Setting the pressure for a target band gap in H4SeCN2 (P2_12_12)

Which pressure brings the band gap of H4SeCN2 (P2_12_12) to 2.66 eV, give or take 0.03 eV? Runs with r2SCAN+D3(BJ) in GPAW 26.7.0 settle it. The atomic positions and cell shapes were taken from HSE06+D3 relaxations done beforehand. The available runs cover 0, 1, 2 and 3 GPa and nothing in between.

We start at 0 GPa and obtain 3.18 eV. An extreme setting was tried first, and the result was too high. The settings on the far side of it do not exist, so the search turns to 1 GPa. This run gives 2.85 eV. Drawing a straight line through the last two points puts the target near 1.6 GPa. The closest setting we can use is 2 GPa, and it yields 2.65 eV. That meets the target: at 2 GPa, the value is 2.65 eV, after three runs in all.